The question is at which biaxial strain in the (001) plane the strain normal to the plane of AgSbBr2F2 (P4mm) equals 0.9 %, to within 0.2 %. It is answered by PBE+D3(BJ) calculations carried out in GPAW 26.7.0. Runs are available only at the following settings: -1, -0.5, +0.5 and +1 %.

At +0.5 %, the calculated value is -0.8 %. Because a crystal that is stretched in a plane usually gets thinner across it, and the value obtained so far is too low, the search moves to -1 %. This run gives 1.8 %.

The last two results, joined by a straight line, put the target near -0.48 %. The run is made at -0.5 %, the closest available setting, and gives 0.9 %. The search is terminated: the tolerance is satisfied after three runs.

The following table lists the runs above in the order in which they were made.

\begin{tabular}{lr}
\hline
strain (\%) & normal strain (\%) \\
\hline
0.5 & -0.8 \\
-1 & 1.8 \\
-0.5 & 0.9 \\
\hline
\end{tabular}